Which biaxial strain in the (0001) plane gives the wanted minimum direct gap for Mg2ZnO3 (P-3m1)

The minimum direct gap of Mg2ZnO3 (P-3m1) should come to 3.229 eV, within 0.007 eV. The question is which biaxial strain in the (0001) plane achieves this. Runs with PBEsol in Quantum ESPRESSO are used to find out. Settings are fixed in advance. They are -2.4, -1.6, -0.8 and 0 %, and runs are possible at these only.

First run: at 0 %, the value is 3.172 eV.

No setting lies past the one used first. That first value was too low. The search can therefore move in one direction only. It moves to -0.8 %, which gives 3.226 eV.

The target is met. The search ends here, after two runs.